## Shear modulus across crystals that contain aluminium: looking for a match

Question for this entry: which of the 10 crystals that contain aluminium reaches a shear modulus of 53.9 GPa (within 2.0 GPa)? Each candidate gets its own MACE-MPA-0 calculation in MACE. Listing the mean nearest-neighbour distance of each candidate, taken from calculations done before:

```
candidate    structure  mean nearest-neighbour distance (Å)
Al2InBSb2P2       Pmm2                               2.3428
Al2Ga2SnO8        C2/m                               1.8587
Al5SbAsP3           P1                               2.4142
AlIn3SbAs3         R3m                               2.5987
ScAlGaBN4         Aem2                               1.7525
AlGa7P6N2          R3m                               2.2217
Sc3Al2GaN6          Cm                               1.9674
BaAlGaTe4         I222                               2.8030
AlGaSe3            R32                               2.5469
Al2CuRh2          P3m1                               2.4836
```

From what I have seen before for crystals that contain aluminium, the shear modulus tends to fall as the mean nearest-neighbour distance rises. I pick candidates on that basis. Starting with Al2CuRh2, I get a shear modulus of 36.0 GPa. To bring the value up I chose AlGa7P6N2, whose mean nearest-neighbour distance of 2.2217 Å is smaller. Its result is 43.4 GPa. By a straight line through the last two points, the target lies at a mean nearest-neighbour distance of about 1.8501 Å. Of the candidates left, Al2Ga2SnO8 is closest with 1.8587 Å. It gives 71.8 GPa. The last two results point, along a straight line, to a mean nearest-neighbour distance near 2.0875 Å. I ran Sc3Al2GaN6, whose mean nearest-neighbour distance is 1.9674 Å, and got 54.5 GPa. Close enough to 53.9 GPa. This is the one.